Which of 11 crystals that contain phosphorus has a density of 6.22 g/cm³, within 0.07 g/cm³? To find out, we calculate the density of one candidate after another with r2SCAN in VASP 6.6.1. To guide the choice, the table below gives the known mean atomic mass of every candidate.

| candidate | structure | mean atomic mass (u) |
|---|---|---|
| Hg2GeSnAs3P | P1 | 106.0 |
| Al4SbAs2P | Pm | 51.3 |
| ZnIn2SnP4 | I-42m | 67.2 |
| AlIn3P2N2 | Cmm2 | 57.7 |
| SrCu2P2 | I4/mmm | 55.3 |
| In7As3P4 | R3m | 82.3 |
| GaIn3AsP3 | Amm2 | 72.8 |
| BiP3Te4Se2 | Imm2 | 97.0 |
| Zn4AsPH2O10 | P1 | 29.4 |
| GaInAsP | Pmc2_1 | 72.6 |
| Ga3BP2N2 | P-4m2 | 38.7 |

For crystals that contain phosphorus, previous results indicate that the density is mostly higher where the mean atomic mass is higher. This trend is used to choose candidates.

For AlIn3P2N2, the first crystal calculated, the result is 5.12 g/cm³. The result lies below the target. We therefore move to a higher mean atomic mass and calculate In7As3P4 (82.3 u), which yields 5.08 g/cm³. For In7As3P4 the value moved the wrong way, which shows that the mean atomic mass is not the only factor. The search continues from here. To bring the value up, we go to a higher mean atomic mass. The candidate Hg2GeSnAs3P, at 106.0 u, gives 6.73 g/cm³. From a linear estimate through the last two results, the target lies near a mean atomic mass of 98.7 u. The closest remaining candidate is BiP3Te4Se2, at 97.0 u, which gives 6.21 g/cm³. This crystal therefore meets the requirement, which completes the search.